Among 9 crystals of two elements, we seek one with a minimum direct gap of 9.47 eV within 0.30 eV. The minimum direct gap is calculated for one candidate at a time with optB86b-vdW in VASP. Structural relaxation preceded the present calculations and was carried out with r2SCAN+D3(BJ).

Known values of mean atomic mass for the candidates are given below.

\begin{tabular}{lrr}
\hline
candidate & structure & mean atomic mass (u) \\
\hline
AsF5 & P6\_3/mmc & 28 \\
ZrS2 & P6\_3mc & 52 \\
GeF4 & C2/c & 30 \\
As2Te3 & C2/m & 107 \\
CF4 & C2/c & 18 \\
ZrBr4 & P2/c & 82 \\
Te2C & R-3c & 89 \\
SiF4 & C2/c & 21 \\
SnF4 & C2/c & 39 \\
\hline
\end{tabular}

As earlier results for crystals of two elements show, candidates whose mean atomic mass is higher usually have a minimum direct gap that is smaller. The search is steered by this trend.

We begin with GeF4, for which the minimum direct gap comes out as 5.76 eV.

The value lies below the target. The next candidate, CF4, has a lower mean atomic mass of 18 u and gives 9.60 eV.

Its result meets the target of 9.47 eV, so this is the crystal that was looked for.